The aim here is to find which of 9 crystals of space group Cm that contain carbon has a shear modulus of 66.3 GPa within 6.0 GPa, calculating the shear modulus with MACE-MPA-0 in MACE 0.3.16 for one candidate at a time. Known from earlier work, the formation energy of each candidate appears in the table below.

```
candidate,formation energy (eV/atom)
HfTa3NbC5,-0.25
Ta3Nb3CN5,-0.99
SiGe2C3,0.47
SiGe4Sn3C2,0.43
ZrHf5C3N3,-1.33
Si5GeSn2C2,0.27
In6Te2C3S,0.41
Si3Ge3SnC,0.20
Hf2Ta3MoC6,-0.69
```

For crystals of space group Cm that contain carbon, previous results indicate that the shear modulus is mostly lower when the formation energy is higher, and the search made use of this. The first calculation, for ZrHf5C3N3, gives a shear modulus of 140.8 GPa. Being too high, the result leads to Hf2Ta3MoC6, a candidate with a higher formation energy of -0.69 eV/atom. Its calculation gives 221.8 GPa. The value for Hf2Ta3MoC6 runs counter to the rule of thumb and moves away from the target, so the formation energy alone does not settle the matter, and the search continues. To bring the value down, the search moves to a higher formation energy and takes SiGe2C3 (0.47 eV/atom), which gives 65.4 GPa. This is the crystal that was sought, and the search ends here.